The search looks among 12 crystals that contain phosphorus for one with a volume per atom of 12.308 Å³, within 0.600 Å³. Candidates are calculated one by one with HSE06 in the unnamed plane-wave code.

The table lists the known mean atomic mass of every candidate.

| candidate | structure | mean atomic mass (u) |
|---|---|---|
| Zn2SiSnP4 | I-4 | 50 |
| Al3BAs2P2 | Fmm2 | 38 |
| Zn3In3As2PTe3 | Cm | 92 |
| Ba4P2O | Cmce | 90 |
| PNO | I2_12_12_1 | 20 |
| La2PO2 | I4/mmm | 68 |
| Al2In2P3N | Pmm2 | 49 |
| Cu2SiSnP4 | I-4 | 50 |
| Ga4SbP3 | P-43m | 62 |
| Ba2CuP2O8 | C2/m | 41 |
| CrMoP2 | P-3m1 | 52 |
| CrP | NiAs type | 41 |

The choice among crystals that contain phosphorus is guided by earlier results. Within crystals that contain phosphorus, a higher mean atomic mass mostly comes with a larger volume per atom.

Ga4SbP3 comes first and gives a volume per atom of 22.359 Å³. The target lies below this value, so PNO, at a lower mean atomic mass of 20 u, is calculated next: 12.664 Å³. This crystal satisfies the target, and no further candidates are needed.